# Determination of the share of W replaced by Nb at which Ta3W5 (Pmmm) attains a specified density

A value of the share of W replaced by Nb is sought for which Ta3W5 (Pmmm) has a density of 17.335 g/cm³, within 0.300 g/cm³. The density is calculated with PBEsol using GPAW 26.7.0. No settings other than 0, 20, 60, 80 and 100 % are available for runs.

The search is begun at 60 %, where 14.521 g/cm³ is found. Too low a value is obtained, and with one run alone the direction cannot be judged. A second run at 0 % gives 18.619 g/cm³. A linear estimate from the last two results places the target near 19 %. The closest setting available is 20 %, which yields 17.222 g/cm³. Agreement with the target within the tolerance is reached, and the search is closed, three runs having been made.